# Finding the share of Ca replaced by Cd that gives CaF2 (fluorite) a chosen shear modulus

Our target is a shear modulus of 35.94 GPa for CaF2 (fluorite), within 0.50 GPa. We vary the share of Ca replaced by Cd and calculate each setting with PBEsol in VASP 6.6.1. Runs are available at 0, 25, 50, 75 and 100 % and at no other setting, so the answer must be one of these.

At 25 %, our first run yields 38.75 GPa.

The value lies above the target. A single run gives no direction, so we add a second run at 50 %, which gives 35.90 GPa.

The result matches 35.94 GPa within the tolerance, which ends the search.